Suppose we need the mean nearest-neighbour distance of GaAlAs2 (P-4m2) to be 2.4232 Å, within 0.0020 Å. Calculations with r2SCAN+D3(BJ) in GPAW tell us which biaxial strain in the (001) plane achieves this. Calculations are available only at the following settings: -4.5, -3, -1.5 and 0 %.

Starting at -4.5 %, the result is 2.4095 Å. With the result too low, we can rely on a simple physical fact: stretching a crystal usually moves its atoms apart. The setting that this suggests next is -1.5 %, and it gives 2.4343 Å. A linear estimate from the last two points puts the target near -2.8 %, so we run at -3 %, the closest setting, and obtain 2.4218 Å. Since this agrees with 2.4232 Å within the tolerance, the search is complete after three runs.

The table below lists every run described above, in the order in which it was carried out.

```
strain (%)  mean nearest-neighbour distance (Å)
-4.5                                     2.4095
-1.5                                     2.4343
-3                                       2.4218
```